### Matching an ionisation energy specification within films that contain nitrogen

Target: an ionisation energy of 6.8 eV, within 0.1 eV, among 11 films that contain nitrogen. Each candidate is calculated in turn with HSE06@PBE in GPAW. All geometries come from an earlier relaxation with PBEsol.

The table below lists the band gap of each candidate, taken from earlier calculations.

```
candidate	crystal structure	film	band gap (eV)
Ga2InN3(100)	Cmc2_1	5.0 Å	2.2
BaSrNF(11-20)	R3m	5.8 Å	1.2
AlGaInN3(001)	P2_1	9.8 Å	2.8
AlBAsN(11-20)	R3m	8.1 Å	1.3
Ga2AsN(010)	Cm	5.3 Å	2.0
Si2CN4(100)	Aea2	11.0 Å	5.1
Li3N(11-20)	P6/mmm	12.6 Å	1.6
AlAsN2O(010)	Cc	11.6 Å	3.6
ZrNF(001)	P2_1/c	7.9 Å	2.4
BN(10-10)	wurtzite	11.0 Å	5.3
AlGa5N6(10-10)	P31m	9.5 Å	3.4
```

For films that contain nitrogen, earlier results link a larger band gap to a higher ionisation energy in most cases. The choice of candidates follows that trend. Run 1: AlAsN2O(010), with 7.3 eV. Too high. Moving to a smaller band gap, the next candidate is AlGaInN3(001) (2.8 eV), which gives 7.0 eV. On a linear estimate, the target corresponds to a band gap of about 2.3 eV. Running Ga2InN3(100), the closest remaining candidate at 2.2 eV, gives 6.8 eV. This is the crystal the search was looking for, so it ends here.